This example searches among 13 crystals of two elements. The goal is a minimum direct gap of 6.051 eV, within 0.200 eV. Each run calculates one candidate with WC in PySCF 2.15.1. All structures were first relaxed. This was done with PBE.

For every candidate we already know the mean atomic mass. The table gives it.

| candidate | structure | mean atomic mass (u) |
|---|---|---|
| PbTe | rock salt | 167.4 |
| MgO | P6_3/mmc | 20.2 |
| LiCl | NiAs type | 21.2 |
| Lu2O3 | P-3m1 | 79.6 |
| BP | zinc blende | 20.9 |
| Li2S | antifluorite | 15.3 |
| CaS | rock salt | 36.1 |
| AlN | wurtzite | 20.5 |
| AlAs | zinc blende | 51.0 |
| SiO2 | P6_422 | 20.0 |
| MgSe | wurtzite | 51.6 |
| SiGe | Pmm2 | 50.4 |
| SiO2 | C2 | 20.0 |

Earlier results for crystals of two elements show that those with a higher mean atomic mass mostly have a smaller minimum direct gap. We use this to choose the next candidate.

For CaS, the first candidate, we get 3.200 eV.

The result lies below the target. So we turn to SiO2 (P6_422), which has a lower mean atomic mass of 20.0 u. Its value is 6.290 eV.

Draw a straight line through the last two points. It meets the target near a mean atomic mass of 21.2 u. The closest remaining candidate is LiCl (21.2 u). The result is 5.998 eV.

This crystal meets the target of 6.051 eV. We stop after three runs.